For Fe6PdPt (P4/mmm), the strain along [001] under uniaxial stress is sought at which the uniaxial stress comes to -0.35 GPa within 0.06 GPa. The runs use EAM in LAMMPS 22 Jul 2025. Calculations are available only at the following settings: -1.5, -0.75, +0.75 and +1.5 %.

The first run, at -0.75 %, gives -0.24 GPa.

The value so far is too high. Since more stretching needs more tensile stress, the next run uses -1.5 %, which gives -0.38 GPa. This is within the tolerance, which ends the search after two runs.